## Screening crystals of space group C222 for a target minimum direct gap

The task here is to pick out, from 11 crystals of space group C222, one with a minimum direct gap of 1.1 eV to within 0.2 eV. The minimum direct gap is calculated one crystal after another, using r2SCAN in VASP.

Known mean atomic mass for all candidates:

| candidate | mean atomic mass (u) |
|---|---|
| Al5InAs6 | 58 |
| MgZn5O6 | 37 |
| Zr2HfGeO8 | 47 |
| Zr2GeO6 | 39 |
| Zr2HfSnO8 | 51 |
| Zr3HfO8 | 48 |
| ZrHf2TiO8 | 52 |
| Si2CO6 | 18 |
| Sn9Pb3O16 | 69 |
| ZrHf3O8 | 63 |
| Zr2HfSiO8 | 43 |

Past results on crystals of space group C222 point one way. A higher mean atomic mass usually comes with a smaller minimum direct gap, and that helps decide what to try. First candidate: Si2CO6. Its minimum direct gap comes out at 6.8 eV. Too high. Going to a higher mean atomic mass, I picked Sn9Pb3O16 (69 u), which gives 0.6 eV. A straight line through the last two results puts the target at a mean atomic mass of about 65 u. Among the remaining candidates, ZrHf3O8 comes nearest, at 63 u. It gives 4.9 eV. Nothing found after three runs. The goal was 1.1 eV, and the results point to a mean atomic mass somewhere between 63 u and 69 u. No candidate left to try sits in that range. The nearest value came from Sn9Pb3O16, with 0.6 eV.